Tuning the volume per atom of Ge (diamond) by share of Ge replaced by Sn

Aim: to find the share of Ge replaced by Sn at which the volume per atom of Ge (diamond) reaches 27.107 Å³, within 0.700 Å³. Method: PBE calculations in CP2K 2026.2. The available settings are limited to 0, 25, 62.5, 75 and 100 %, and each run uses one of these.

Run 1, at 62.5 %, gives 32.061 Å³. The result lies above the target. A single run cannot indicate the direction of change, so a second is made at 0 %, returning 24.078 Å³.

The last two runs, joined by a straight line, place the target at about 24 %. At 25 %, the nearest setting available, the result is 27.127 Å³. This is within the tolerance, and the search ends.

Each of the runs described is set out in the table that follows, in the order performed.

| share replaced (%) | volume per atom (Å³) |
|---|---|
| 62.5 | 32.061 |
| 0 | 24.078 |
| 25 | 27.127 |